The goal is a density of 7.5 g/cm³, with a tolerance of 0.1 g/cm³, among 11 crystals of space group P2_1/c. We work through them one by one with r2SCAN calculations in the unnamed plane-wave code.

Here's the mean atomic mass of each candidate, known before we start.

| candidate | mean atomic mass (u) |
|---|---|
| LiNbO3 | 29.6 |
| FeAsSe | 69.9 |
| ZrSe2 | 83.1 |
| CoAs2 | 69.6 |
| RhAs2 | 84.3 |
| TiSiO4 | 23.3 |
| ZrO2 | 41.1 |
| ZrHfO4 | 55.6 |
| ZrS2 | 51.8 |
| Ca2SiO4 | 24.6 |
| GeO2 | 34.9 |

We can lean on what is known for crystals of space group P2_1/c. There, those with a higher mean atomic mass have mostly shown a higher density, and this guides the choice.

1. Let's begin with ZrO2. Its density is 5.8 g/cm³.
2. The value is below the target, so we move to CoAs2, with its higher mean atomic mass of 69.6 u. It gives 7.5 g/cm³.

Since the result is within the tolerance of the target value, this is the crystal we wanted.